## Matching a target formation energy within crystals that contain zinc

Among 12 crystals that contain zinc, we look for a formation energy of −0.4031 eV/atom within 0.0900 eV/atom, running SevenNet-0 calculations in SevenNet for one candidate at a time.

For each candidate, the volume per atom is already known from earlier calculations:

| candidate | volume per atom (Å³) |
|---|---|
| Mg6Zn3CdO10 (Pm) | 10.235 |
| Na2Zn3Te4 (P-43m) | 30.767 |
| ZnCu5O6 (P-3m1) | 9.666 |
| ZnF2 (rutile) | 12.230 |
| Zn3HgTe4 (R3m) | 31.171 |
| ZnCu (Pmma) | 12.964 |
| Zn2CdO3 (P3m1) | 13.846 |
| MgHfZnSe4 (C2/m) | 24.224 |
| MgZnF4 (P-42_1m) | 11.767 |
| ZnCuO2 (Ima2) | 12.074 |
| Zn4P2S (P4/mmm) | 18.500 |
| Zn3Te2Se (P3m1) | 27.567 |

For crystals that contain zinc, earlier results show that the formation energy mostly rises with the volume per atom, with a larger volume per atom giving a higher formation energy. This steers the search. We start with Zn3Te2Se, which gives −0.5500 eV/atom. The result is too low, so we move to a crystal with a larger volume per atom: Na2Zn3Te4, with 30.767 Å³. It gives −0.5388 eV/atom. We are below the target and move to a larger volume per atom: Zn3HgTe4, at 31.171 Å³, yields −0.4071 eV/atom. With this result the crystal matches −0.4031 eV/atom, and the search stops after three runs.